The search runs over 11 sheets that contain platinum. The target band gap is 0.42 eV, within 0.04 eV. One candidate at a time gets an LDA calculation in SIESTA.

We start from what earlier calculations give us. That is the mean nearest-neighbour distance of every candidate, listed below.

| candidate | form | mean nearest-neighbour distance (Å) |
|---|---|---|
| Pt2TeS | 4 layers | 2.464 |
| PtSnSe3S | single layer | 2.489 |
| Pt2Se3S | single layer | 2.443 |
| PtSe2 | turned 180°, Se over a deeper Se | 2.515 |
| NbPtTe2SeS | single layer | 2.554 |
| Pt3SnSe6S2 | single layer | 2.466 |
| PtSn3Se6S2 | single layer | 2.538 |
| ZrPtSnSe6 | single layer | 2.571 |
| TiPtTe2Se2 | 3 layers | 2.543 |
| NbPtTe2Se2 | single layer | 2.594 |
| Nb2Pt2Te4Se3S | single layer | 2.562 |

Here is a rule of thumb for sheets that contain platinum. When the mean nearest-neighbour distance is larger, the band gap is mostly smaller. Earlier results support this, and we use it to choose.

Take Nb2Pt2Te4Se3S first. It gives 0.00 eV. The result is too low, so the next mean nearest-neighbour distance should be smaller. PtSe2 has 2.515 Å. It gives 0.43 eV. That is close enough to the target. This crystal is the one, and it took two runs to find.